Sought here is a crystal among 12 crystals of space group R-3c with an elastic constant C12 of 75.71 GPa, within 3.00 GPa. Values come from MACE-MPA-0 in MACE, one candidate at a time.

Earlier calculations give the formation energy of each candidate:

| candidate | formation energy (eV/atom) |
|---|---|
| Al2S3 | −1.0058 |
| AlInS3 | −0.6670 |
| TlBO3 | −1.7052 |
| Zr3N | −0.9445 |
| LuYO3 | −3.6156 |
| LaAlO3 | −3.4660 |
| NbCu5 | 0.1534 |
| CdGeO3 | −1.4768 |
| LuScO3 | −3.5530 |
| NbCuO3 | −1.9457 |
| Sc2O3 | −3.6677 |
| CuBiO3 | −0.9165 |

Among crystals of space group R-3c, earlier results show that a higher formation energy mostly goes with a lower elastic constant C12, and the choice follows this.

Starting with TlBO3 gives 99.53 GPa. With the value too high, CdGeO3 is tried next for its higher formation energy of −1.4768 eV/atom. Result: 152.79 GPa. This time the rule fails: CdGeO3 moves away from the target, so more than formation energy is at play. The search proceeds. Since the result exceeds the target, Al2S3 follows, with a higher formation energy of −1.0058 eV/atom, and yields 73.83 GPa. The search ends here, after three runs: this crystal meets the target, 75.71 GPa.